At which biaxial strain in the (11-20) plane does the Fermi velocity of NiAs (NiAs type) come to 5.86 ×10⁵ m/s, within 0.02 ×10⁵ m/s? We answer this with PBEsol calculations in the unnamed plane-wave code. Runs are available at -1, 0, +1 and +2 % and at no other setting.

At 0 %, the first calculation yields 5.75 ×10⁵ m/s. The result is too low. One point does not fix the direction, so we test +1 %, which yields 5.81 ×10⁵ m/s. A straight line through the two latest points meets the target near +1.8 %. At +2 %, the closest available setting, we obtain 5.89 ×10⁵ m/s. The search ends without a suitable setting. The target of 5.86 ×10⁵ m/s lies between the results for +1 % and +2 %, which are neighbours, but neither falls within the tolerance. The closest is +2 %, with 5.89 ×10⁵ m/s, and a straight line between the two results reaches the target at about +1.6 %.

The table below lists every run described above, in the order we carry them out.

```
strain (%)  mean Fermi velocity (×10⁵ m/s)
0                                     5.75
1                                     5.81
2                                     5.89
```